# Required share of S replaced by Te for a given volume per atom of Zn4SeS3 (Amm2)

I want to know at what share of S replaced by Te the volume per atom of Zn4SeS3 (Amm2) comes to 24.260 Å³, within 0.300 Å³, and I determine this from PBEsol calculations run in VASP 6.6.1. I can run the calculation at 0, 33.3, 66.7 and 100 % and at no other setting.

Starting point: 0 %, with a result of 20.000 Å³. I began at one end of the available settings. The value was too low, so the only settings left to try were on one side, and I continued with 66.7 %. It gave 24.235 Å³. This is close enough to the target of 24.260 Å³, and the search ends after two runs.